# Search over strain along [100] under uniaxial stress for a target volume per atom of TaNbO5 (Pmc2_1)

At which strain along [100] under uniaxial stress does the volume per atom of TaNbO5 (Pmc2_1) reach 12.04 Å³, within 0.02 Å³? Calculations with PBEsol in VASP are used to find it. Runs are possible at -4.5, -3, -1.5 and 0 % only.

Run 1, at 0 %: 12.28 Å³. The result so far is too high, and stretching a crystal usually gives it more volume. This points to -1.5 %. Result: 12.16 Å³. A straight line through the last two runs reaches the target at about -3.0 %. The nearest available setting is -3 %, which gives 12.05 Å³. This is within the tolerance, and the search ends after three runs.